Which of 10 crystals that contain aluminium has an electronic permittivity of 4.61, within 0.20? To answer this, the electronic permittivity of one candidate after another is calculated with LDA in Quantum ESPRESSO 7.5. The geometries of the crystals come from an earlier relaxation with PBE. The table below gives the minimum direct gap of each candidate, taken from earlier calculations.

| candidate | minimum direct gap (eV) |
|---|---|
| YScAlN3 (P3m1) | 1.4 |
| Al3As2P (I-4m2) | 1.7 |
| AlAs (zinc blende) | 1.5 |
| AlGaInN3 (P3m1) | 1.8 |
| Al2O3 (R-3c) | 5.8 |
| ScAl3O6 (P-3m1) | 4.0 |
| AlP (zinc blende) | 2.9 |
| ScAlN2 (P3m1) | 3.1 |
| GaAlP2 (P-4m2) | 1.6 |
| ScAl2InN4 (P3m1) | 1.6 |

Earlier results for crystals that contain aluminium show that those with a larger minimum direct gap mostly have a lower electronic permittivity. This trend guides the choice of the next candidate.

The search starts with GaAlP2. Its calculated electronic permittivity is 9.80.

As the result exceeds the target, we turn to a crystal with a larger minimum direct gap, namely ScAl3O6 (4.0 eV), which yields 3.73.

To raise the value toward the target, we move to a smaller minimum direct gap with ScAlN2, whose minimum direct gap is 3.1 eV. Its result is 5.94.

The search for a crystal with a target of 4.61 stops here without a result. Judging from the computed values and the guiding rule, such a crystal would need a minimum direct gap between 3.1 eV and 4.0 eV, and no candidate left to try lies in that interval. The nearest value came from ScAl3O6, which reached 3.73.